## Finding a crystal with a chosen mean nearest-neighbour distance among crystals that contain cobalt

In this example we had 10 crystals that contain cobalt and wanted to find one with a mean nearest-neighbour distance of 2.3621 Å, within 0.0200 Å. We calculated the mean nearest-neighbour distance with PET-OMat-S in UPET 0.3.1, one candidate at a time.

For every candidate, the mean atomic mass was known in advance. It is given in the table below.

```
candidate	structure	mean atomic mass (u)
Co3Cu5Ru2	P-6m2	69.67
Na3InCo2O6	C2/m	33.14
Zr4In2FeCo2Ni	Amm2	82.69
Fe2CoNiB4	Pmc2_1	34.07
Co3Ni2Pd2	R3m	72.43
CoNi2Cu	R3m	59.97
CoNiSi2Ge2	R-3m	53.18
InCoNi	P3m1	77.48
Mn3CoNi4	Cmmm	57.31
Lu2Ga8Co	P4/mmm	87.88
```

Among crystals that contain cobalt, a higher mean atomic mass had mostly gone together with a larger mean nearest-neighbour distance in earlier results. This pattern helped us decide which candidate to try. The search started with Co3Ni2Pd2. The calculation gave 2.5263 Å. The last value was too high, so we looked for a lower mean atomic mass. With 59.97 u, CoNi2Cu fit, and it gave 2.4693 Å. The last two results defined a straight line, which met the target at a mean atomic mass of about 36.54 u. We chose Fe2CoNiB4 (34.07 u) as the closest match and obtained 1.9634 Å. A straight line through the last two results gave about 54.48 u for the mean atomic mass we needed. The closest candidate still available was CoNiSi2Ge2, at 53.18 u, and it gave 2.3655 Å. The value lay within the tolerance, so this crystal was the one, and the search was complete after four runs.